Which of these 11 crystals that contain magnesium has a density of 1.8 g/cm³, give or take 0.2 g/cm³? We work through them one by one with r2SCAN runs in VASP 6.6.1.

The candidates with their known mean atomic mass:

```
candidate	structure	mean atomic mass (u)
MgGe2SnN4	Cm	43
MgSnP	P4/nmm	58
Mg3ZnO4	R-3m	25
MgCdO2	Cm	42
Mg3Al2S6	R3	29
MgAl3Si8	R-3m	27
MgCdB4H16	Cmm2	9
Mg2Ge	P4/nmm	40
MgZrInIr	F-43m	106
Mg4Ag3Au	Im-3m	77
Mg5Au	R32	53
```

In earlier results for crystals that contain magnesium, those with a higher mean atomic mass mostly showed a higher density. So we lean on the mean atomic mass when choosing.

MgSnP goes first and gives 4.3 g/cm³. Too high, so we chose Mg3Al2S6, with a lower mean atomic mass of 29 u. It gives 2.1 g/cm³. A straight line through the last two results puts the target at a mean atomic mass of about 25 u. Of those left, Mg3ZnO4 (25 u) is closest, and it gives 4.5 g/cm³. That went the wrong way for Mg3ZnO4. Mean atomic mass clearly isn't the whole story, but the search goes on. Since the value exceeds the target, the next candidate is MgCdB4H16, whose mean atomic mass is lower at 9 u. Its result is 1.7 g/cm³. So this crystal is the one the search was after. Done after four runs.